Using PBEsol in VASP, we look for the share of Zn replaced by Cd at which the density of ZnS (wurtzite) comes to 4.76 g/cm³, with a tolerance of 0.02 g/cm³. For this question, the available settings are 0, 33.3, 66.7, 83.3 and 100 %, and we cannot compute any values in between.

We begin with a run at 66.7 %, which gives 4.70 g/cm³. The value lies below the target. Since a single run does not tell us the direction, we try 83.3 % next and obtain 4.77 g/cm³.

This meets the target of 4.76 g/cm³ within the tolerance, and the search finishes after two runs. Interpolation between the runs places the exact value of 4.76 g/cm³ at about 80.9 %.